One of 10 crystals of space group C2/m that contain oxygen with a minimum direct gap of 4.9 eV, within a tolerance of 0.1 eV, is sought. The candidates are calculated in turn with r2SCAN+D3(BJ), using VASP. Prior to these calculations, the structures had been relaxed with PBEsol. For all candidates the mean atomic mass is known in advance. The values are given in the following table.

```json
[
  {"candidate": "AlInCu2O4", "mean atomic mass (u)": 41.61},
  {"candidate": "Mg6ZnO7", "mean atomic mass (u)": 23.09},
  {"candidate": "CaH2CClO3", "mean atomic mass (u)": 17.19},
  {"candidate": "Al2O3", "mean atomic mass (u)": 20.39},
  {"candidate": "Al2Ga2GeO8", "mean atomic mass (u)": 30.31},
  {"candidate": "AgBiO2", "mean atomic mass (u)": 87.21},
  {"candidate": "SiGeO4", "mean atomic mass (u)": 27.45},
  {"candidate": "GaInO3", "mean atomic mass (u)": 46.51},
  {"candidate": "In2Si2O7", "mean atomic mass (u)": 36.16},
  {"candidate": "MgSiO3", "mean atomic mass (u)": 20.08}
]
```

For crystals of space group C2/m that contain oxygen, a higher mean atomic mass has mostly been found to go with a smaller minimum direct gap in earlier results, and the choice of the next candidate is guided accordingly.

The calculation is first performed for Al2O3, yielding a minimum direct gap of 5.8 eV.

A crystal with a higher mean atomic mass is needed because the last value is too high. The choice falls on In2Si2O7 (mean atomic mass 36.16 u), which gives 3.6 eV.

A straight line through the last two points meets the target at a mean atomic mass of about 26.84 u. The candidate nearest to this among those left is SiGeO4 (27.45 u), which gives 3.7 eV.

The value is too low. The next candidate is therefore Mg6ZnO7, whose mean atomic mass is lower, at 23.09 u, and for which 4.9 eV is obtained.

This crystal is therefore the one that was sought, and the search ends.